A target band gap among crystals of space group P2_1/m that contain oxygen

Using r2SCAN in VASP, I calculate the band gap of one candidate at a time until one of 11 crystals of space group P2_1/m that contain oxygen reaches 0.986 eV, within 0.200 eV. The following table lists the formation energy for every candidate, as known from earlier calculations.

| candidate | formation energy (eV/atom) |
|---|---|
| LuAlO3 | -3.537 |
| YHO2 | -2.909 |
| Ag2CO3 | -0.874 |
| TaNbO5 | -3.019 |
| MgCuO2 | -1.803 |
| CuSnO2 | -0.969 |
| LaHO2 | -2.826 |
| In2O3 | -1.752 |
| Hf2N2O | -2.480 |
| SrSO3 | -2.410 |
| PbSO3 | -1.451 |

Earlier results for crystals of space group P2_1/m that contain oxygen show that those with a higher formation energy mostly have a smaller band gap. I use this to guide my choice.

1. First I calculate TaNbO5, which gives 2.623 eV.
2. That is too high, so I turn to a crystal with a higher formation energy: SrSO3, whose formation energy is -2.410 eV/atom. It gives 4.982 eV.
3. With SrSO3 the value moved the wrong way, which shows that the formation energy is not the only thing that matters. The search goes on. Since the value is too high, I choose a crystal with a higher formation energy, namely Ag2CO3 at -0.874 eV/atom. Its result is 0.799 eV.

So this is the crystal the search was after, and I stop here.